Which of 16 magnesium vacancies has a defect formation energy of 7.166 eV, within 0.300 eV? Candidates are run in turn with SevenNet-l3i5 in SevenNet 0.13.0. For each candidate, the outward shift of the neighbours from earlier calculations is as follows.

```
candidate,crystal structure,defect,mean outward shift of neighbours (Å)
MgCuSi,P-62m,"Mg vacancy, cell of 26 atoms",-0.03
Mg2Zn3SeS4,R3m,"Mg vacancy (next to 4 S), cell of 29 atoms",-0.11
Mg3CdF8,Cmmm,"Mg vacancy (site 1 of 2), cell of 23 atoms",0.20
Mg7Zn,P-6m2,"Mg vacancy (site 3 of 3), cell of 71 atoms",-0.03
Mg3ZnO4,Pm-3m,"Mg vacancy, cell of 31 atoms",0.11
MgScGaO4,Imma,"Mg vacancy, cell of 27 atoms",0.16
MgSnSb2,R3m,"Mg vacancy, cell of 27 atoms",-0.42
Mg2Zn3CdSe6,P3m1,"Mg vacancy (site 1 of 2), cell of 35 atoms",-0.10
MgZnO2,R-3m,"Mg vacancy, +2.4% biaxial strain in the (0001) plane, cell of 27 atoms",0.20
MgScB4,Pmmm,"Mg vacancy, cell of 23 atoms",0.02
Mg3Zn2CdO6,P3m1,"Mg vacancy (site 2 of 3), cell of 35 atoms",0.30
Mg3P2,P-3m1,"Mg vacancy (6-fold site), cell of 29 atoms",0.15
Mg2Zn4Te3Se3,P3m1,"Mg vacancy (next to 3 Se and 1 Te), cell of 35 atoms",-0.11
MgGaInO4,R3m,"Mg vacancy, cell of 27 atoms",0.15
LaMg2Te3F,P-6m2,"Mg vacancy, +1.6% biaxial strain in the (0001) plane, cell of 27 atoms",-0.03
MgRuSn4,I4/mcm,"Mg vacancy, cell of 23 atoms",-0.08
```

In earlier results for magnesium vacancies, outward shifts of the neighbours and defect formation energies mostly moved in the same direction: a larger outward shift of the neighbours, a higher defect formation energy. This trend guides the selection here.

The Mg vacancy in MgGaInO4 is calculated first and gives 8.406 eV.

The result is too high. The Mg vacancy in MgScB4, with a smaller outward shift of the neighbours (0.02 Å), follows and gives 2.343 eV.

Fitting a straight line to the last two results gives an outward shift of the neighbours near 0.12 Å. The Mg vacancy in Mg3ZnO4, with 0.11 Å, is closest among those left and returns 7.017 eV.

That matches the target of 7.166 eV, so this crystal is the one sought. The search is complete after three runs.